### On the biaxial strain in the (0001) plane required for a chosen band gap in SiC (P3m1)

For SiC (P3m1), we seek the biaxial strain in the (0001) plane that yields a band gap of 2.62 eV to within 0.01 eV, by means of HSE06@PBE calculations in GPAW 26.7.0. Prior to these calculations, all structures were relaxed using PBEsol. Runs are available exclusively at -3.6, -2.4, -1.2 and 0 %, and no intermediate settings were examined.

The first calculation, at 0 %, gives 2.75 eV. The starting setting lay at the end of the available range and produced a value that was too high. Only settings on one side are thus admissible, and -2.4 %, tested next, gives 2.61 eV. This value meets the target within the tolerance, and no further calculations are required. The interpolated setting for exactly 2.62 eV is approximately -2.23 %.